**A scan over the biaxial strain in the (0001) plane to reach a wanted mean nearest-neighbour distance for TaNb2CN2 (P-6m2)**

This search asks which biaxial strain in the (0001) plane gives TaNb2CN2 (P-6m2) a mean nearest-neighbour distance of 2.244 Å, within 0.002 Å. The calculations are done with PET-MAD-S 1.6 in UPET 0.3.1. Runs can be done at 0, +1.5, +3 and +4.5 %, but not at any setting in between or beyond.

A first calculation at 0 % yields 2.226 Å. The current result is too low. Given that stretching a crystal usually moves its atoms apart, the setting +3 % is the sensible next step, and it yields 2.259 Å. A straight line through the last two runs reaches the target at about +1.6 %. The nearest available setting is +1.5 %, which gives 2.243 Å. That is close enough to the target of 2.244 Å, so the search ends after three runs.

The table below lists every run described above, in the order in which they were made.

| strain (%) | mean nearest-neighbour distance (Å) |
|---|---|
| 0 | 2.226 |
| 3 | 2.259 |
| 1.5 | 2.243 |